### Tuning the density of MgTa2SnO8 (Amm2) by biaxial strain in the (010) plane

At which biaxial strain in the (010) plane does the density of MgTa2SnO8 (Amm2) come to 6.143 g/cm³, to within 0.007 g/cm³? Calculations with PET-OMat-S in UPET are used to find out. Runs are limited to -1, -0.5, 0, +0.5 and +1 %.

A first calculation at -0.5 % yields 6.241 g/cm³. Given that the present value is too high and that stretching a crystal usually lowers its density, the appropriate next setting is 0 %. It gives 6.206 g/cm³. A linear estimate from the last two points puts the target near +0.90 %. The run at +1 %, the closest available setting, gives 6.124 g/cm³. The target is bracketed by 0 % and +1 %. A run at +0.5 %, which lies between the two, gives 6.161 g/cm³. The target of 6.143 g/cm³ falls between the results for +0.5 % and +1 %, which are neighbouring settings, but neither result is within the tolerance. No available setting meets the target. The nearest result is 6.161 g/cm³, from +0.5 %. A straight line between the two results gives 6.143 g/cm³ at about +0.74 %.

A complete list of the runs, in order of execution, follows.

```
strain (%)  density (g/cm³)
-0.5                  6.241
0                     6.206
1                     6.124
0.5                   6.161
```